I looked for a volume per atom of 10.7 Å³, within 0.4 Å³, among 15 crystals that contain tantalum. Each candidate was calculated in turn, using PBE in VASP 6.6.1. Each candidate's mean atomic mass was already available:

| candidate | structure | mean atomic mass (u) |
|---|---|---|
| TiTa3N4 | Pm-3m | 81 |
| TaRh3Si | Pm-3m | 104 |
| NaTa3O3 | Pm-3m | 88 |
| TaPbO4 | P2 | 75 |
| TaGe4 | I4/m | 94 |
| Ta2F | P4/mmm | 127 |
| TaGaMo3 | P6_3/mmc | 108 |
| TaZnAl2N4 | P4/mmm | 45 |
| TaAl3O | R-3m | 56 |
| Ta2AlC2N | Cmmm | 71 |
| ZrTa | Fd-3m | 136 |
| Hf2TaN2 | P6/mmm | 113 |
| TaV3 | P6_3/mmc | 83 |
| Hf4Ta | Pmmm | 179 |
| Ta4Ge3 | Pm-3m | 135 |

Among crystals that contain tantalum, a higher mean atomic mass mostly goes with a larger volume per atom. That guides the choice here.

First up was ZrTa. The result was 20.1 Å³. That is too high, so I picked a crystal with a lower mean atomic mass: TaAl3O, at 56 u. It gave 20.5 Å³. The rule of thumb failed for TaAl3O. Its result moved away from the target, so mean atomic mass doesn't decide everything. The search went on. Next, with a lower mean atomic mass: TaZnAl2N4 (45 u), giving 10.6 Å³. That matches 10.7 Å³ within the tolerance. This is the one. It took three runs.